A crystal with the wanted density of states near the Fermi level, picked from films that contain zirconium

Goal: find which of 15 films that contain zirconium has a density of states near the Fermi level of 0.87 states/eV per atom, within 0.03 states/eV per atom. We calculate the density of states near the Fermi level one candidate at a time with PBEsol in VASP.

For a start, here is the mean nearest-neighbour distance of each candidate from earlier calculations.

| candidate | crystal structure | film | mean nearest-neighbour distance (Å) |
|---|---|---|---|
| ZrTaIr2Si2(100) | Pmn2_1 | 7.7 Å | 2.45 |
| ZrTe(010) | Pnma | 7.5 Å | 2.80 |
| ZrWSi(010) | Ima2 | 9.4 Å | 2.56 |
| ZrPtSi2(010) | Pmc2_1 | 13.9 Å | 2.53 |
| ZrRuSi2(010) | Pmc2_1 | 14.1 Å | 2.49 |
| ZrNb(001) | P2_1/m | 11.3 Å | 2.78 |
| ZrHfAl6(100) | I4mm | 8.0 Å | 2.81 |
| ZrHf2TiN4(010) | C2/m | 7.9 Å | 2.10 |
| Zr2Ni(101) | I4/mcm | 8.0 Å | 2.59 |
| Zr2GaBi(010) | Amm2 | 7.8 Å | 2.81 |
| ZrTiSi2Ge2(100) | C2 | 4.4 Å | 2.49 |
| ZrHf2CN2(110) | I4mm | 4.5 Å | 2.19 |
| Zr2CuPt(110) | P4/mmm | 9.4 Å | 2.70 |
| ZrIr2MoSi2(010) | Pmc2_1 | 21.7 Å | 2.47 |
| Zr3Ti2(0001) | – | 13 Å, Ti at the surface | 2.94 |

For films that contain zirconium, past results show mean nearest-neighbour distance and density of states near the Fermi level mostly rising together: a larger mean nearest-neighbour distance, a higher density of states near the Fermi level. That steers the search.

1. The first run is ZrHf2CN2(110), giving 0.41 states/eV per atom.
2. That falls short. Trying a larger mean nearest-neighbour distance with ZrWSi(010) (2.56 Å) gives 0.87 states/eV per atom.

ZrWSi(010) does it, with 0.87 states/eV per atom. That is two runs in total.